Which of 8 crystals that contain nitrogen has a minimum optical phonon frequency of 177.2 cm⁻¹, within 7.0 cm⁻¹? The minimum optical phonon frequency is calculated with r2SCAN+SOC in the unnamed plane-wave code, one candidate at a time.

Values of the mean nearest-neighbour distance are available for all candidates from earlier calculations. They are set out in the following table.

```
candidate  structure  mean nearest-neighbour distance (Å)
GaN         wurtzite                               1.9455
InN         wurtzite                               2.1610
Sc3AlN4         Cmmm                               2.1748
Al4PN3         P-43m                               1.9916
Sc3InN4         Cmmm                               2.2451
AlN         wurtzite                               1.8880
Sc3GaN4         Cmmm                               2.1928
BN          wurtzite                               1.5607
```

Earlier results for crystals that contain nitrogen show that a larger mean nearest-neighbour distance mostly goes with a lower minimum optical phonon frequency. This is used to guide the choice of candidates.

1. For Sc3InN4, the first candidate, a minimum optical phonon frequency of 139.6 cm⁻¹ is calculated.
2. Since the result is too low, a smaller mean nearest-neighbour distance is required. The candidate Sc3AlN4 (2.1748 Å) gives 180.0 cm⁻¹.

The crystal looked for is thus identified, its result matching the target of 177.2 cm⁻¹.